## A target change in volume per atom among tantalum-doped crystals that contain oxygen

This search runs through 10 tantalum-doped crystals that contain oxygen one by one. It stops at a change in volume per atom of 1.12 %, within 0.04 %. All calculations use PBEsol in GPAW 26.7.0. Earlier calculations supply the distance to the site's neighbours for each candidate. The table below gives them.

```
candidate  crystal structure                      defect  mean distance to neighbours (Å)
ZrTi3O8                 C222  Ta-doped, cell of 36 atoms                            1.978
Ba2NbFeO6              Fm-3m  Ta-doped, cell of 40 atoms                            1.997
W3MoO12                 Pmm2  Ta-doped, cell of 32 atoms                            1.934
GeSnO4               P-42_1m  Ta-doped, cell of 24 atoms                            2.006
Si2GeSnO8               Immm  Ta-doped, cell of 48 atoms                            1.988
TiSi2O6                 C222  Ta-doped, cell of 36 atoms                            1.902
MgZnSnO4                Imma  Ta-doped, cell of 28 atoms                            1.869
ZrHf2TiO8                 Pm  Ta-doped, cell of 24 atoms                            2.068
HfGeO4                Pmn2_1  Ta-doped, cell of 24 atoms                            2.006
ReWO6                 P4/mbm  Ta-doped, cell of 32 atoms                            1.959
```

Earlier results for tantalum-doped crystals that contain oxygen show a trend. Those with a larger distance to the site's neighbours mostly have a smaller change in volume per atom. This guides the choice. The opening candidate, Ta-doped W3MoO12, yields 1.03 %. The result is too low. Next is Ta-doped TiSi2O6, with a smaller distance to the site's neighbours (1.902 Å). It gives 0.72 %. Ta-doped TiSi2O6 breaks the rule of thumb. Its result lies further from the target. So the distance to the site's neighbours is not all that counts. To bring the result up toward the target, we choose a smaller distance to the site's neighbours: Ta-doped MgZnSnO4 with 1.869 Å, giving 1.12 %. This is the crystal sought. The search ends.